### Screening crystals of three elements for a target minimum direct gap

Which of 9 crystals of three elements has a minimum direct gap of 3.4 eV, within 0.1 eV? To find out, we calculate the minimum direct gap for one candidate after another with PBE+U in VASP 6.6.1. The geometries were taken from an earlier relaxation with PBEsol. Below, each candidate is shown with its mean atomic mass, known beforehand.

| candidate | structure | mean atomic mass (u) |
|---|---|---|
| ScTlSe2 | R-3m | 101.8 |
| Cu2Ag3Cl5 | C2/m | 62.8 |
| BaSnO3 | cubic perovskite | 60.8 |
| W3MoO12 | P4 | 52.5 |
| GaIn3O6 | R3 | 51.0 |
| MgZnO2 | P3m1 | 30.4 |
| Si3GeO8 | Cmmm | 23.7 |
| LaCuS2 | P2_1/c | 66.6 |
| ZrGe3O8 | Cmmm | 36.4 |

Since earlier results for crystals of three elements show that those with a higher mean atomic mass mostly have a smaller minimum direct gap, we let the mean atomic mass guide which candidate comes next.

A first calculation for BaSnO3 gives a minimum direct gap of 1.4 eV.

Because the result is too low, we choose Si3GeO8 next, whose mean atomic mass of 23.7 u is lower. Its value is 3.9 eV.

From a straight line through the previous two points, the target should correspond to a mean atomic mass near 31.1 u. MgZnO2, with 30.4 u, is the closest candidate left and comes out at 2.4 eV.

The search ends here without a match. Going by the results so far and the rule that guided the search, the crystal we are after should have a mean atomic mass between 23.7 u and 30.4 u, but none of the candidates we have not yet tried falls in that range. The closest result came from Si3GeO8, at 3.9 eV.